The target is a volume per atom of 10.198 Å³ for SiC (R3m), within 0.020 Å³. The corresponding strain along [1-100] under uniaxial stress is located by a sequence of PET-OMAD-S+D3(BJ) calculations in UPET. Runs can be performed at -1.2, 0, +1.2 and +2.4 % and at no other settings.

At 0 %, the first calculation yields 10.165 Å³. The current value is too low. It is known that stretching a crystal usually gives it more volume. The search therefore moves to +2.4 %, which yields 10.334 Å³. Since the results at 0 % and +2.4 % bracket the target, an intermediate setting, +1.2 %, is chosen next. The value there is 10.249 Å³. The available settings do not include one that reaches 10.198 Å³ within the tolerance. The results for the neighbouring settings 0 % and +1.2 % lie on either side of it, with 0 % the closer at 10.165 Å³. Linear interpolation between these results gives about +0.5 %.

A complete record of the runs described above, in the order in which they were made, is given in the following table.

```
strain (%)  volume per atom (Å³)
0                         10.165
2.4                       10.334
1.2                       10.249
```